Calculations with PBE in VASP 6.6.1 are used to locate the share of Ge replaced by Si at which the density of Ge2N2O (Cmc2_1) reaches 4.365 g/cm³ to within 0.080 g/cm³. Runs are limited to 0, 25, 50, 75 and 100 %, and no intermediate settings are available.

The initial calculation at 100 % yields 2.733 g/cm³. A value that is too low at the outermost setting leaves only one direction for the search. The next run therefore used 75 %, and the value obtained was 3.216 g/cm³. A straight line through the last two runs reaches the target at about 16 %. The nearest available setting is 25 %, which gives 4.052 g/cm³. A linear estimate from the last two results places the target near 6 %. We therefore run at 0 %, the closest available setting, and obtain 4.408 g/cm³. The result is within the tolerance of the target value, so no further runs are needed.